### On the pressure required for a chosen volume per atom in AlGaO3 (R-3)

This search looks for the pressure at which the volume per atom of AlGaO3 (R-3) equals 8.97 Å³, with a tolerance of 0.02 Å³. The calculations are done with PET-OMAD-S in UPET. Results can be obtained at 0, 4, 8 and 12 GPa, but not at intermediate settings.

At 0 GPa, the starting point, the result is 9.14 Å³. So far the result is too high. It is known that pressure lowers the volume per atom. The search therefore moves to 4 GPa, which gives 8.98 Å³. The target was 8.97 Å³. This result is within the tolerance, so no further run is needed.